## Worked exercise: finding the strain along [0001] under uniaxial stress that gives AuPdSn2 (P-3m1) a chosen density

Our target is a density of 10.742 g/cm³ for AuPdSn2 (P-3m1), with a tolerance of 0.006 g/cm³. The quantity to vary is the strain along [0001] under uniaxial stress. Calculations are done with PBEsol in GPAW. The calculations are limited to the settings -1, 0, +1 and +2 %.

At 0 %, the calculation gives 10.730 g/cm³. The value so far is too low. We know that stretching a crystal usually lowers its density. This tells us which side to search. The next setting is -1 %, and it gives 10.759 g/cm³. The settings -1 % and 0 % are neighbours. The target 10.742 g/cm³ lies between their results. Neither result is within the tolerance, however. The closer of the two is 0 %, with 10.730 g/cm³. A straight line between the two results reaches the target at about -0.4 %.